# Cu5Ag3 (P2/m): biaxial strain in the (001) plane required for a given density

Calculations with PBEsol in VASP 6.6.1 were used to find at which biaxial strain in the (001) plane the density of Cu5Ag3 (P2/m) came to 9.935 g/cm³, within 0.009 g/cm³. The available settings were limited to -1.5, 0, +1.5 and +3 %, and no runs were made at other values.

A first calculation at 0 % yielded 9.871 g/cm³. -1.5 % was tried next and gave 9.932 g/cm³. It had been chosen because the value was too low and because stretching a crystal usually lowers its density. This was within the tolerance, and the search ended.